We seek the biaxial strain in the (001) plane at which TiSnPb2O6 (Pmm2) has a strain normal to the plane of -1.7 %, to within 0.3 %. The answer comes from LDA calculations run in CP2K 2026.2. No settings other than -1.5, -0.75, +0.75 and +1.5 % can be run.

The search begins at +0.75 %, which yields -1.1 %.

Because a crystal that is stretched in a plane usually gets thinner across it, the search can respond to a value that is too high in a definite way. It continues with +1.5 %. That run gives -1.9 %. The target of -1.7 % is thus met within the tolerance. The search ends after two runs.